Search among indium-doped crystals for a target change in volume per atom

The search covers 15 indium-doped crystals, with a target change in volume per atom of 2.8 % and a tolerance of 0.1 %. Calculations are made with r2SCAN in VASP 6.6.1, one candidate at a time. Earlier calculations give the following values of distance to the site's neighbours for the candidates.

| candidate | crystal structure | defect | mean distance to neighbours (Å) |
|---|---|---|---|
| Ni3Pb2S2 | R-3m | In-doped, cell of 28 atoms | 2.80 |
| Al3Pt2 | P-3m1 | In-doped, cell of 45 atoms | 2.68 |
| SiGe3 | Cm | In-doped, cell of 36 atoms | 2.56 |
| TiSiC2 | P6_3mc | In-doped, cell of 32 atoms | 2.19 |
| IrRu | R-3m | In-doped, cell of 32 atoms | 2.78 |
| Hf2SnC | P6_3/mmc | In-doped, cell of 32 atoms | 3.20 |
| Ge3Sn | P6_3mc | In-doped, cell of 32 atoms | 2.64 |
| Si3GeC2 | Cm | In-doped, cell of 24 atoms | 2.18 |
| WN | P6_3mc | In-doped, cell of 32 atoms | 2.31 |
| Ba2TiSnO6 | Fm-3m | In-doped, cell of 40 atoms | 2.16 |
| TaSiC2 | P6_3mc | In-doped, cell of 32 atoms | 2.18 |
| GaAl3N4 | Pmc2_1 | In-doped, cell of 32 atoms | 2.10 |
| SiGe4SnN8 | I-4 | In-doped, cell of 28 atoms | 2.10 |
| SiGeSn2O8 | Cmmm | In-doped, cell of 24 atoms | 2.11 |
| Al3Ru2 | I4/mmm | In-doped, cell of 45 atoms | 2.83 |

For indium-doped crystals, earlier calculations indicate that the change in volume per atom is mostly smaller where the distance to the site's neighbours is larger. Candidates are selected with this in mind.

First, In-doped IrRu is calculated. Its change in volume per atom is 1.2 %.

This is too low, so a crystal with a smaller distance to the site's neighbours is taken next: In-doped WN, with 2.31 Å. It gives 1.6 %.

Too low. A smaller distance to the site's neighbours is chosen next, that of In-doped GaAl3N4 (2.10 Å), which yields 2.8 %.

The crystal sought is thus identified after three runs.